For ZnSnO3 (R3c), the biaxial strain in the (11-20) plane is varied until the volume per atom is within 0.020 Å³ of 11.389 Å³. All runs use PBEsol in the unnamed code. The data set contains runs at 0, +1, +2 and +3 % and at no other settings.

The search starts at 0 %, which gives 11.268 Å³. The current value is too low. Since stretching a crystal usually gives it more volume, the next setting is +2 %, which gives 11.519 Å³. From the last two points, a straight line predicts the target at about +1.0 %. Running at +1 %, the nearest available value, gives 11.394 Å³. This is within the tolerance, and the search ends.